We want the strain along [001] under uniaxial stress at which LaAl4Co (Pmma) has a mean nearest-neighbour distance of 2.524 Å, to within 0.001 Å, and we find it with PBEsol calculations in VASP. Only -2.4, -1.6, -0.8 and 0 % are available as settings for the runs.

A first calculation at 0 % yields 2.535 Å. Physics gives a clear hint here, since stretching a crystal usually moves its atoms apart. As the value so far is too high, the next step is -0.8 %, which yields 2.531 Å. Drawing a straight line through the last two results puts the target near -2.20 %. We take -2.4 %, the closest setting on offer, and get 2.524 Å. This meets the target of 2.524 Å within the tolerance, so no further runs are needed. In all, the search took three runs.